# Setting the density of GaBP2 (P-4m2) by adjusting the biaxial strain in the (110) plane

This search targets a density of 3.89 g/cm³ (within 0.01 g/cm³) for GaBP2 (P-4m2) by varying the biaxial strain in the (110) plane. All runs use PBEsol in VASP. For this question I was limited to -1.2, 0, +1.2 and +2.4 %.

The initial run at 0 % gives a value of 3.82 g/cm³. At this point my result was too low. It is known that stretching a crystal usually lowers its density, so the next setting I chose was -1.2 %, and it yielded 3.88 g/cm³. The result agrees with 3.89 g/cm³ within the tolerance, which concluded the search. In total I made two runs.